### Solving for the strain along [001] under uniaxial stress at which ZrHfC2 (P4/mmm) reaches a target volume per atom

The target is a volume per atom of 12.725 Å³ for ZrHfC2 (P4/mmm), within 0.020 Å³. The setting to vary is the strain along [001] under uniaxial stress. Each run uses PET-MAD-S 1.6 in UPET. The search is limited to the settings -3.6, -2.4, -1.2 and 0 %.

First run: at 0 %, the value is 12.832 Å³.

The value so far is too high. We know that stretching a crystal usually gives it more volume. The next setting is therefore -1.2 %. It gives 12.726 Å³.

That lies within the tolerance. The search took two runs.